Workflow record: ionisation energy of GeSe (single layer) controlled by biaxial strain in its plane

The aim was to find the biaxial strain in its plane at which the ionisation energy of GeSe (single layer) reached 5.4 eV, within 0.1 eV. Calculations with PBEsol in Quantum ESPRESSO were used to answer this. Structural relaxation had been done earlier with PBE, and those structures were used as input. The workflow allowed runs at 0, +1.5, +3 and +6 % and at no other settings.

The first run, at 0 %, gave 4.6 eV.
A value that was too low came from the first run, which had used the setting at the end of the range. The search therefore continued with +3 % on the only side left, and this run gave 5.0 eV.
Following a straight line through the last two points, the target was expected at about +6.0 %. The next run, at +6 %, gave 5.3 eV.
This met the tolerance, and no further runs were needed. In total, three runs were made.